## Determination of the biaxial strain in the (0001) plane at which Li8HfO6 (R-3) reaches a target band gap

This search determines the biaxial strain in the (0001) plane that brings the band gap of Li8HfO6 (R-3) to 5.441 eV, within 0.020 eV. Calculations use PBEsol and are performed in Quantum ESPRESSO 7.5. Runs are available only at the following settings: -1.5, 0, +1.5 and +3 %.

At 0 %, the calculated value is 5.492 eV. This is above the target. One run does not show in which direction to move, so a second run is made at +3 %. It gives 5.210 eV. With the target between the values at 0 % and +3 %, the setting +1.5 % is tried. It gives 5.429 eV. This is within the tolerance, and the search ends. Interpolation between the runs gives exactly 5.441 eV at about +1.21 %.